To find which of 15 silicon-doped crystals has a substitution energy of 3.491 eV within 0.200 eV, candidates are calculated singly with PET-OMat-S in UPET 0.3.1.

Earlier calculations give the change in volume per atom for every candidate, as listed below.

| candidate | crystal structure | defect | change in volume (%) |
|---|---|---|---|
| Ga2InAs3 | Cmc2_1 | Si-doped, cell of 24 atoms | −0.1 |
| Nb3Sn | Pm-3n | Si-doped, cell of 32 atoms | −1.4 |
| AlGaAsN | R3m | Si-doped, cell of 28 atoms | 0.0 |
| Al4GaP5 | I-4 | Si-doped, cell of 30 atoms | 1.2 |
| Sc3Te3N | P-62m | Si-doped, cell of 28 atoms | 2.3 |
| Li9Al4 | C2/m | Si-doped, cell of 26 atoms | −2.1 |
| HfMoC | P31m | Si-doped, cell of 27 atoms | 3.2 |
| GeSnO4 | Pmn2_1 | Si-doped, cell of 24 atoms | −5.3 |
| GaAl3N4 | Pm | Si-doped, cell of 32 atoms | −1.1 |
| Co2NiS4 | I4_1/amd | Si-doped, cell of 28 atoms | 1.1 |
| Ca2SnPCl3 | P4/mmm | Si-doped, cell of 28 atoms | 1.0 |
| AlGa7N8 | Cm | Si-doped, cell of 48 atoms | 3.3 |
| AlGa2PN2 | Cm | Si-doped, cell of 24 atoms | −0.4 |
| Al5Ga2As7 | C2 | Si-doped, cell of 28 atoms | −0.5 |
| GaInO3 | R3c | Si-doped, cell of 40 atoms | −0.5 |

Earlier data on silicon-doped crystals show that the substitution energy is mostly higher where the change in volume per atom is larger. This holds for silicon-doped crystals and directs the search.

For Si-doped Al5Ga2As7, the first candidate, the substitution energy comes out as 0.999 eV. This is too low, so a crystal with a larger change in volume per atom is next: Si-doped Sc3Te3N, at 2.3 %. It gives 3.472 eV. This is the crystal that was looked for, and the search ends.